For YSc2GaN4 (P4/mmm), we searched for the biaxial strain in the (001) plane yielding a minimum direct gap of 0.28 eV within 0.01 eV, with each run calculated at the PBE level in VASP 6.6.1. Runs can be carried out only at -1.5, -0.75, 0, +0.75 and +1.5 %, with no intermediate settings.

Starting at +0.75 %, we obtain 0.32 eV. This exceeds the target, so a second run at +1.5 % was needed to see which way to proceed, and it gives 0.34 eV. The linear estimate based on the last two runs is about -0.75 %, and the closest setting that can be used, -0.75 %, gives 0.27 eV. Since this is within the tolerance, the search is complete after three runs.

The table below lists all of the runs described above, in the order in which they were carried out.

```json
[
  {"strain (%)": 0.75, "minimum direct gap (eV)": 0.32},
  {"strain (%)": 1.5, "minimum direct gap (eV)": 0.34},
  {"strain (%)": -0.75, "minimum direct gap (eV)": 0.27}
]
```